Search over strain along [001] under uniaxial stress for a set uniaxial stress in Sc3InN4 (C2/m)

Target: a uniaxial stress of 4.76 GPa for Sc3InN4 (C2/m), within 0.50 GPa. The setting varied is strain along [001] under uniaxial stress, and each run uses PBE in the unnamed plane-wave code. Only the following settings can be calculated: -1.5, -0.75, +0.75 and +1.5 %.

At +0.75 %, the first result is 2.51 GPa. The value so far is too low. Since more stretching needs more tensile stress, the next setting is +1.5 %, which gives 4.98 GPa. That meets the target of 4.76 GPa within the tolerance, and the search stops after two runs.